The task is to find, among 8 crystals of space group P422, a crystal with a formation energy of -0.5212 eV/atom, give or take 0.1000 eV/atom. We compute the candidates one by one with r2SCAN in GPAW 26.7.0. We already have the mean atomic mass for each crystal, listed below.

```
candidate   mean atomic mass (u)
TaNbSe8                     90.6
Ta8B3C                     124.3
ZrHfTi2O8                   41.1
Ta8BC3                     124.5
TaNbS8                      53.0
TaNbTe8                    129.5
In8Cu2AgAu                 112.5
ZrHfGe2O8                   45.2
```

We use a trend from earlier results for crystals of space group P422: where the mean atomic mass is higher, the formation energy is mostly higher. We calculate Ta8BC3 first and get -0.2822 eV/atom. Since the result is too high, the next candidate has a lower mean atomic mass: In8Cu2AgAu, at 112.5 u, giving -0.0785 eV/atom. Against the rule of thumb, In8Cu2AgAu moves away from the target. The mean atomic mass is not all that matters. Since the result is too high, the next candidate has a lower mean atomic mass: TaNbSe8, at 90.6 u, giving -0.5840 eV/atom. That matches -0.5212 eV/atom. The search ends after three runs.